We wish to know the pressure at which the lattice parameter c of MgZrTiO5 (Cmc2_1) comes to 10.031 Å, give or take 0.008 Å. Calculations with rigid-ion Morse, carried out in LAMMPS, will settle the question. We are restricted to the settings 0, 2, 4 and 8 GPa, since runs are possible at these and at no others.

At 0 GPa the calculation gives 10.198 Å.

It is known that pressure usually shortens the lattice parameters. With the present result too high, that points us towards 2 GPa, and the calculation there gives 10.153 Å.

A linear estimate from the last two runs puts the target at roughly 7.4 GPa. The nearest setting we can use is 8 GPa, and there the result is 10.029 Å.

That result is close enough to the target of 10.031 Å, and the search ends after three runs.